The task is to find, among 12 crystals of space group Pmm2 that contain germanium, one whose volume per atom is 12.67 Å³, within 0.30 Å³. I calculate candidates one by one with r2SCAN in VASP 6.6.1. Each candidate's mean atomic mass, already known beforehand, is in the table below.

```
candidate      mean atomic mass (u)
CoNi2PdSi2Ge2                    61
La2Pt2SiGe                      128
TiSi2Ge4SnO16                    32
W2SiGe                          117
Si3GeSnC3                        39
Si3Ge                            39
Ta2WSi4Ge                        91
Nb3GeSnC3                        63
Ti3NbSi2Ge2                      55
Si4GeC3                          28
TiVGe2                           61
Si2GeC                           35
```

Among crystals of space group Pmm2 that contain germanium, a higher mean atomic mass mostly goes with a larger volume per atom, according to earlier results. That guides which candidate I try.

1. I start with Ti3NbSi2Ge2, which gives 15.73 Å³.
2. Too high, so I move to a lower mean atomic mass. Si4GeC3 has 28 u and comes out at 12.38 Å³.

It falls within the tolerance, so this crystal is the one, found after two runs.